## Finding the pressure that gives Zn3GeO4 (Cm) the wanted volume per atom

Using PBEsol in VASP 6.6.1, I vary the pressure until the volume per atom of Zn3GeO4 (Cm) is 12.46 Å³ to within 0.05 Å³. For this, I am restricted to runs at 0, 2, 4, 6 and 8 GPa.

At 8 GPa the result is 11.76 Å³.

The current value is too low, and pressure lowers the volume per atom. That points me to 6 GPa, which came out at 11.97 Å³.

By a straight line through the last two results, the target lies at about 1.3 GPa. I ran the nearest setting, 2 GPa, and got 12.44 Å³.

That matches 12.46 Å³ within tolerance. Done.